Locating the pressure at which Mg2AlTlCl8 (Cmmm) attains a required density

At which pressure does the density of Mg2AlTlCl8 (Cmmm) come to 3.16 g/cm³ within 0.05 g/cm³? This was determined from a series of PBEsol calculations performed with VASP. Runs are available at 0, 0.5, 1, 1.5 and 2 GPa and at no other settings.

The initial setting of 0 GPa results in 3.03 g/cm³. Given that pressure raises the density, and that the value found so far is too low, the search continues at 0.5 GPa. The result there is 3.28 g/cm³. No available setting meets the tolerance. The target, 3.16 g/cm³, lies between the results for the neighbouring settings 0 GPa and 0.5 GPa, of which 0.5 GPa comes closer, at 3.28 g/cm³. Interpolating linearly between them places the target at approximately 0.26 GPa.